The aim is to determine the pressure for which BN (P-6m2) attains a Young's modulus of 265.1 GPa, within a tolerance of 3.0 GPa. The calculations are carried out in Quantum ESPRESSO with rev-vdW-DF2. Calculations are available only at the following settings: 0, 1.5, 3 and 6 GPa.

The search begins at 0 GPa, where the result is 232.1 GPa. At the extreme setting used first, the value was too low. This leaves only the settings on one side to be tried. The run at 3 GPa gives 264.0 GPa. The result is within the tolerance, so no further run is needed. In total, two runs were made.